**A search among crystals of space group Fm-3m that contain oxygen for a chosen mean nearest-neighbour distance**

Which of 11 crystals of space group Fm-3m that contain oxygen has a mean nearest-neighbour distance of 2.1436 Å, within 0.0070 Å? To find out, I calculated the mean nearest-neighbour distance of the candidates one at a time with LDA in the unnamed code.

The known values of mean atomic mass for the candidates are these:

```
candidate	mean atomic mass (u)
La2MnCoO6	48.77
YNbPb2O6	69.22
Zn6SnO8	42.60
MnCu6O8	37.61
Y2MnRuO6	42.98
Ba2YNbO6	55.25
Gd2MnRuO6	56.65
Ba2TiMoO6	51.45
BaSrNb2O6	50.68
Ba2HfTiO6	59.70
BaLaZr2O6	55.47
```

The search was guided by a trend seen in earlier results for crystals of space group Fm-3m that contain oxygen, namely that a higher mean atomic mass mostly comes with a larger mean nearest-neighbour distance.

Starting with MnCu6O8, I obtained a mean nearest-neighbour distance of 1.9697 Å. The result being too low, the next candidate was Ba2YNbO6, which has a higher mean atomic mass (55.25 u). It gave 2.1913 Å. From a linear estimate through the last two results, a mean atomic mass of about 51.45 u would be needed. The nearest candidate left was Ba2TiMoO6, at 51.45 u, giving 2.1402 Å. The search can stop here, as this crystal matches the target value, 2.1436 Å.